We look for a crystal with a band gap of 0.449 eV, give or take 0.090 eV, among 11 crystals of three elements. Each candidate is calculated in turn with PW91 in FLEUR MaX-R8.1. Structural relaxation was done beforehand with PBE. We start from the known mean atomic mass of each candidate, listed here.

| candidate | structure | mean atomic mass (u) |
|---|---|---|
| In3NiAg | P3m1 | 102.2 |
| ZnCd2S3 | P3m1 | 64.4 |
| ScAgO2 | P6_3/mmc | 46.2 |
| BaTiO3 | cubic perovskite | 46.6 |
| TaWC2 | R-3m | 97.2 |
| ScGa3O6 | R3 | 35.0 |
| Co3Ni2Cu | P-3m1 | 59.6 |
| LaLuSn6 | P4/mmm | 128.3 |
| CoNi3Si2 | P-3m1 | 48.5 |
| CrCoGe2 | P2_1 | 64.0 |
| Zr2N2O | I4/mmm | 45.3 |

In crystals of three elements, as earlier results show, the band gap mostly decreases as the mean atomic mass becomes higher. This served as our guide in the search. The first candidate is ScGa3O6, and its band gap comes out as 3.085 eV. The result is above the target. We therefore pick TaWC2, whose mean atomic mass is higher at 97.2 u, and obtain 0.000 eV. The last result falls short, so we go to ZnCd2S3, where the mean atomic mass is lower (64.4 u). The calculation gives 1.125 eV. It is worth recording how this search ended. The runs completed so far, read alongside the search rule, indicate that the crystal we are looking for should have a mean atomic mass between 64.4 u and 97.2 u. None of the remaining candidates lies in that window, so the search closes without a result. Of the crystals computed, TaWC2 came closest, with 0.000 eV.